The shortest interatomic distance of AgInTe2 (chalcopyrite) is to be brought to 2.765 Å, within 0.001 Å, by choosing the biaxial strain in the plane normal to [001]. PBEsol calculations in the unnamed code are used. The possible settings are 0, +0.75, +1.5, +2.25 and +3 %. Values between them were not calculated.

The first run is made at +3 %. The result is 2.771 Å.

The result so far was too high. Since stretching a crystal usually moves its atoms apart, the next run used +2.25 %. It gave 2.764 Å. The value is within the tolerance of the target, so the search stopped.